# Searching crystals of space group P1 that contain oxygen for a target Young's modulus

The aim is to find, among 13 crystals of space group P1 that contain oxygen, one with a Young's modulus of 76 GPa, to within 5 GPa. Candidates are calculated one after another with MACE-MPA-0, using MACE 0.3.16. For each candidate, the volume per atom is already available from earlier work. The table lists them.

```json
[
  {"candidate": "Si3GeP4SeO", "volume per atom (Å³)": 20.30},
  {"candidate": "LuScSiGeO7", "volume per atom (Å³)": 12.74},
  {"candidate": "AlIn5WO12", "volume per atom (Å³)": 12.33},
  {"candidate": "TiSi2GeN4O2", "volume per atom (Å³)": 13.49},
  {"candidate": "HfSi2SnO8", "volume per atom (Å³)": 19.33},
  {"candidate": "ScAlGa2O6", "volume per atom (Å³)": 11.17},
  {"candidate": "ZrTi2Si3O12", "volume per atom (Å³)": 16.75},
  {"candidate": "TiSiSnO6", "volume per atom (Å³)": 16.82},
  {"candidate": "SiCO4", "volume per atom (Å³)": 12.49},
  {"candidate": "KLi2AuO2", "volume per atom (Å³)": 16.02},
  {"candidate": "HfTiV2O8", "volume per atom (Å³)": 10.98},
  {"candidate": "Si2GeSn3O12", "volume per atom (Å³)": 16.14},
  {"candidate": "Y5In3O12", "volume per atom (Å³)": 13.78}
]
```

In previous results for crystals of space group P1 that contain oxygen, the Young's modulus is mostly lower when the volume per atom is larger. That trend guides which candidate to try. The search begins with LuScSiGeO7, whose Young's modulus is 157 GPa. The result is too high. We move to a crystal with a larger volume per atom, ZrTi2Si3O12 (16.75 Å³), which gives 28 GPa. From the last two results, a straight line meets the target at a volume per atom of roughly 15.26 Å³. Among those left, KLi2AuO2 is nearest with 16.02 Å³, and its result is 32 GPa. The result is too low. We move to a crystal with a smaller volume per atom, Y5In3O12 (13.78 Å³), which gives 150 GPa. Summary after four runs: the wanted crystal should have a volume per atom somewhere between 13.78 Å³ and 16.02 Å³, going by the results and the rule behind the search. The untried candidates all lie outside this range, so the search ends here. The closest value obtained was 32 GPa, for KLi2AuO2.